LiZrPt2 (Heusler): adjusting the pressure to set the volume per atom

The task is to find the pressure that gives LiZrPt2 (Heusler) a volume per atom of 15.31 Å³ within 0.03 Å³. Each run is a PET-OMAD-S calculation in UPET. Runs are restricted to the following settings: 0, 2, 4 and 6 GPa.

Starting at 0 GPa, the result is 15.87 Å³.
So far the value is too high. The next setting follows from the fact that pressure lowers the volume per atom, which points to 4 GPa. Its result is 15.48 Å³.
Linearly, the last two runs point to about 5.7 GPa. The nearest setting is 6 GPa, and the calculation there gives 15.30 Å³.
The value is acceptably close to 15.31 Å³, so no further runs are needed.